This search covers 13 crystals that contain manganese. The aim is a volume per atom of 28.094 Å³, with a tolerance of 0.800 Å³, and the volume per atom is computed with PBEsol in the unnamed code for one candidate at a time. Below is the mean atomic mass of each candidate, which is available before any of the new calculations.

\begin{tabular}{lr}
\hline
candidate & mean atomic mass (u) \\
\hline
MnCrB4 (Pmmm) & 25 \\
MnSnO3 (R3c) & 44 \\
MnFe3Co4B4 (Amm2) & 42 \\
MnSiN2 (Pna2\_1) & 28 \\
Mn2GaCo4Sn (R-3m) & 67 \\
TiMnCo (Imma) & 54 \\
MnCuAgSiTe4 (I-4) & 96 \\
TiMnRh2 (Heusler) & 77 \\
MnInAsSe (R3m) & 81 \\
Mn3Ni2PtSb3 (P3m1) & 94 \\
KNaMnCl6 (P312) & 37 \\
Mn3Fe2Ni4Pt3 (Pm) & 91 \\
MnPd2 (Pnma) & 89 \\
\hline
\end{tabular}

For crystals that contain manganese, previous results suggest that the mean atomic mass and the volume per atom tend to rise together: a higher mean atomic mass mostly means a larger volume per atom. The search makes use of this. A first run for TiMnRh2 yields 13.922 Å³. That is too low, so the next candidate should have a higher mean atomic mass. We chose MnCuAgSiTe4, whose mean atomic mass is 96 u, and it gives 27.721 Å³. With this value inside the tolerance, the search is complete and this crystal is the answer.